This section shows how to search a set of 11 films with (100) faces for an electron affinity of 4.392 eV, within 0.080 eV. The electron affinity of each candidate is calculated in turn with r2SCAN in VASP 6.6.1. Before these calculations were made, the structures were relaxed with PBEsol. The following table gives the band gap for every candidate. These values were obtained in earlier calculations.

```
candidate       crystal structure                     film  band gap (eV)
Zn6Te5Se(100)                  C2                   12.7 Å          2.129
Al5As4P(100)                  I-4                   17.8 Å          0.506
Al6SbAsP4(100)                  –   8 Å, Sb at the surface          1.484
VBS4(100)                     I-4                    5.0 Å          0.776
MgHfTiO5(100)                C2/m                   10.0 Å          2.967
Hf5Se2O8(100)                   –  12 Å, Se at the surface          0.623
MgSiN2(100)                Pna2_1                   13.2 Å          2.703
SnPb2S3(100)                 Immm                    8.3 Å          1.252
Si3C(100)                  Pmn2_1                    6.7 Å          0.209
GaInTe5(100)                  I-4                   11.9 Å          1.200
TeSe5(100)                     C2                    5.3 Å          0.560
```

Within films with (100) faces, earlier results show that the electron affinity is mostly smaller when the band gap is larger. This observation guides the choice that follows.

1. We begin with SnPb2S3(100). Its electron affinity comes out as 3.297 eV.
2. Since the value is too low, the next candidate should have a smaller band gap. We take Si3C(100) (0.209 eV) and find 4.635 eV.
3. A linear estimate from the last two results suggests a band gap of roughly 0.398 eV. Among those left, Al5As4P(100) is the nearest, at 0.506 eV. Its result is 4.433 eV.

Its value matches the target of 4.392 eV within the tolerance, so this crystal is the one we sought.